The goal: among 13 crystals that contain platinum, find a mean nearest-neighbour distance of 2.804 Å. Within 0.010 Å is fine. The mean nearest-neighbour distance comes from PET-OMat-S, run in UPET 0.3.1, candidate by candidate. For each candidate we already know the mean atomic mass. Here it is:

```json
[
  {"candidate": "Fe2Pt2SnSb", "structure": "R3m", "mean atomic mass (u)": 123.72},
  {"candidate": "FeCoNi5Pt", "structure": "P4/mmm", "mean atomic mass (u)": 75.42},
  {"candidate": "PtIr3Ru2Si3", "structure": "Amm2", "mean atomic mass (u)": 117.57},
  {"candidate": "Au3Pt4", "structure": "R3m", "mean atomic mass (u)": 195.89},
  {"candidate": "PdPtSiSn", "structure": "Pmc2_1", "mean atomic mass (u)": 112.07},
  {"candidate": "Zn2Al2Pd5Pt7", "structure": "I-42m", "mean atomic mass (u)": 130.15},
  {"candidate": "NiCu3Pt", "structure": "R3m", "mean atomic mass (u)": 88.88},
  {"candidate": "CoPt", "structure": "CsCl type", "mean atomic mass (u)": 127.01},
  {"candidate": "In2Pt", "structure": "antifluorite", "mean atomic mass (u)": 141.57},
  {"candidate": "Zn3Pt2", "structure": "P6_3/mmc", "mean atomic mass (u)": 117.26},
  {"candidate": "MnAl2Pt4Ru", "structure": "R-3m", "mean atomic mass (u)": 123.79},
  {"candidate": "Al2Pt", "structure": "I4/mmm", "mean atomic mass (u)": 83.01},
  {"candidate": "CoPt3SiGe3", "structure": "Pm", "mean atomic mass (u)": 111.27}
]
```

Earlier results on crystals that contain platinum tell us something. Mean atomic masses and mean nearest-neighbour distances mostly rise together there. A higher mean atomic mass points to a larger mean nearest-neighbour distance. That guides the search.

First candidate: PdPtSiSn. Result: 2.477 Å. The value is too low, so we move to a higher mean atomic mass. We take Au3Pt4 (195.89 u) and get 2.823 Å. Above target. Next is In2Pt, whose mean atomic mass is lower, at 141.57 u. We get 2.800 Å. That is close enough to 2.804 Å. We are done after three runs.